### Adjustment of the biaxial strain in the (001) plane for a chosen volume per atom of Al2InAsP2 (I-4m2)

Calculations with VASP 6.6.1 at the PBEsol level were used to find the biaxial strain in the (001) plane for which the volume per atom of Al2InAsP2 (I-4m2) lies within 0.1 Å³ of 23.1 Å³. Only a fixed set of settings could be run, namely -3, -1.5, 0, +1.5 and +3 %.

A first run at 0 % resulted in 22.8 Å³.

The last result was too low, and because stretching a crystal usually gives it more volume, the following run used +1.5 %. It returned 23.1 Å³.

Since this value lies within the tolerance, no further runs were needed, and the search took two runs in total.